Target density of states near the Fermi level: candidates among crystals of space group P6_3/mmc

The aim is to find, among 12 crystals of space group P6_3/mmc, one with a density of states near the Fermi level of 0.29 states/eV per atom to within 0.03 states/eV per atom. Each candidate is calculated in turn with PBEsol in CP2K. Before these calculations, all structures were relaxed with a different method, PBE.

The following table gives the known mean atomic mass for all candidates.

```json
[
  {"candidate": "Pt2Si3", "mean atomic mass (u)": 95},
  {"candidate": "Nb2AlC", "mean atomic mass (u)": 56},
  {"candidate": "InAu2", "mean atomic mass (u)": 170},
  {"candidate": "TaMoN2", "mean atomic mass (u)": 76},
  {"candidate": "RuWN2", "mean atomic mass (u)": 78},
  {"candidate": "TiAs", "mean atomic mass (u)": 61},
  {"candidate": "PdSi2", "mean atomic mass (u)": 54},
  {"candidate": "Ni2Pd", "mean atomic mass (u)": 75},
  {"candidate": "LaCrGe3", "mean atomic mass (u)": 82},
  {"candidate": "NbCo3", "mean atomic mass (u)": 67},
  {"candidate": "WMoN2", "mean atomic mass (u)": 77},
  {"candidate": "InCu2", "mean atomic mass (u)": 81}
]
```

Earlier results for crystals of space group P6_3/mmc show that those with a higher mean atomic mass mostly have a lower density of states near the Fermi level. This guides the choice of candidates.

The first result, for RuWN2, is 0.72 states/eV per atom.

This is too high, so the next candidate has a higher mean atomic mass: Pt2Si3, with 95 u. It gives 0.31 states/eV per atom.

This is within the tolerance, so this crystal is the one sought.